A screen of crystals of space group P4/mmm by volume per atom

The target is a volume per atom of 18.01 Å³, within 0.80 Å³. There are 12 crystals of space group P4/mmm to choose from. Candidates are calculated one by one, using PBE in VASP.

The mean atomic mass is already available for all candidates. The table gives it.

| candidate | mean atomic mass (u) |
|---|---|
| Cu2H3 | 26.02 |
| Zn2SeS | 60.45 |
| AlP5 | 30.31 |
| Ca2TeSe | 71.68 |
| B2N3O | 13.27 |
| Sb3Se | 111.06 |
| KMgF3 | 24.08 |
| SnH2 | 40.24 |
| CsNiSn | 103.44 |
| KNbI2 | 96.45 |
| Sb2S | 91.86 |
| ZnSbO | 67.71 |

The choice is guided by earlier results. In crystals of space group P4/mmm, the mean atomic mass and the volume per atom mostly rise together. A higher mean atomic mass points to a larger volume per atom.

Start with Sb2S. The calculation gives 27.05 Å³. This lies above the target. A lower mean atomic mass should help. SnH2 is taken next, with a mean atomic mass of 40.24 u. The result is 11.88 Å³. Use a straight line through the two latest results. It suggests a mean atomic mass of about 61.10 u. The nearest candidate left is Zn2SeS, at 60.45 u. It gives 19.23 Å³. In all, three runs were made. None of them gave the wanted crystal. By the rule that guided the search, its mean atomic mass should be between 40.24 u and 60.45 u. No untried candidate has a mean atomic mass in that range. The closest value, 19.23 Å³, was found for Zn2SeS.